# Screening crystals of space group I-4 for a given minimum direct gap

Among 13 crystals of space group I-4, we look for a minimum direct gap of 3.711 eV, within 0.080 eV. The minimum direct gap of each candidate is calculated in turn, with HSE06 in the unnamed plane-wave code.

Before starting, it helps to look at what is already known. The formation energy of each candidate has been calculated before and is given below.

| candidate | formation energy (eV/atom) |
|---|---|
| HfZnCu2Se4 | −0.797 |
| LiAgB2Te4 | −0.094 |
| LiAl2AgTe4 | −0.681 |
| AlCu2BS4 | −0.717 |
| LiAgB2S4 | −0.607 |
| GaInAu2S4 | −0.416 |
| Na2GaInS4 | −1.043 |
| K2GaInS4 | −1.088 |
| Li2InBS4 | −0.959 |
| Li2GaInS4 | −1.120 |
| LiIn2AgS4 | −0.822 |
| MgBeSi2As4 | −0.309 |
| Zn2SiSnP4 | −0.318 |

For crystals of space group I-4, earlier results give a useful rule: the formation energy and the minimum direct gap mostly move in opposite directions, so a higher formation energy points to a smaller minimum direct gap. We let this guide the search. The search starts at HfZnCu2Se4, and the minimum direct gap we obtain is 2.482 eV. To bring the result up, we pick a crystal with a lower formation energy, namely Li2GaInS4 at −1.120 eV/atom. The calculation gives 3.690 eV. So Li2GaInS4 is the crystal we were looking for, with 3.690 eV, found in two runs.